The question is which of 9 crystals that contain titanium has a volume per atom of 16.1 Å³, within 0.2 Å³. The volume per atom is calculated with PBE in VASP 6.6.1, one candidate at a time.

The mean atomic mass of every candidate is already known and is listed below.

| candidate | structure | mean atomic mass (u) |
|---|---|---|
| Ti2SiSnO8 | I-4m2 | 31 |
| Mg2TiCrO6 | P4/mmm | 24 |
| TiCo2 | P6_3/mmc | 55 |
| Ti8C5 | R-3m | 34 |
| Ti2Fe2Pb | P4/mbm | 83 |
| SrTiO3 | R3m | 37 |
| Li2TiO3 | Immm | 18 |
| Ti3PtSi4 | P2_1/m | 56 |
| Ti2NbSnO8 | Imm2 | 36 |

For crystals that contain titanium, earlier calculations indicate that where the mean atomic mass is higher, the volume per atom is mostly larger as well. This trend steers the search.

The calculation for Ti8C5, the first candidate, yields a volume per atom of 12.4 Å³. Since the result lies below the target, the next candidate should have a higher mean atomic mass. The crystal Ti3PtSi4, with 56 u, gives 15.0 Å³. That is too low, so a crystal with a higher mean atomic mass is chosen next: Ti2Fe2Pb, whose mean atomic mass is 83 u. It gives 16.0 Å³. With this the result falls inside the tolerance, which identifies the crystal that was looked for.